**Dependence of the Young's modulus of InN (rock salt) on the share of In replaced by Sc**

Which share of In replaced by Sc brings the Young's modulus of InN (rock salt) to 404 GPa, within 7 GPa, was established by successive PET-MAD-S 1.6 calculations with UPET. Calculations are available only at 0, 25, 50, 75 and 100 %, so the search is confined to these settings.

A first run at 50 % produces 310 GPa. The value is too low, but the direction of the required change is not yet known. A calculation at 100 % gives 400 GPa. That result falls within the tolerance, which brought the search to an end.